The question addressed is at which strain along [0001] under uniaxial stress the density of AuSn (NiAs type) comes to 11.485 g/cm³, within 0.006 g/cm³. It is answered with HSE12 calculations in the unnamed plane-wave code. Calculations can be carried out at -1, -0.5, 0, +0.5 and +1 % and at no other settings.

The initial calculation is performed at 0 % and yields 11.455 g/cm³.

The value obtained so far is too low. Since stretching a crystal usually lowers its density, -1 % was run next, and 11.516 g/cm³ was obtained.

A straight line through the last two runs reaches the target at about -0.49 %. The nearest available setting, -0.5 %, gives 11.486 g/cm³.

With this, 11.485 g/cm³ is reached within the tolerance, and no further setting is tried.